At which share of Se replaced by S does the lattice parameter b of Sb2TeSe2 (R3m) reach 4.0187 Å, within 0.0040 Å? We answer this with calculations using PET-OMat-S+D3(BJ) in UPET. Runs can be done at 0, 25, 50, 75 and 100 %, and at no other setting.

Run 1 is at 25 % and gives 4.0833 Å.

Too high. A single run does not say which way to change the setting, so the next run is at 75 %. It gives 4.0292 Å.

Continuing in the same direction, we run at 100 %. The result is 4.0077 Å.

No available setting meets the tolerance. The settings 75 % and 100 % are neighbours, and the target of 4.0187 Å falls between their results. Of these, 75 % comes closest, with 4.0292 Å. Linear interpolation between them places the target at about 87 %.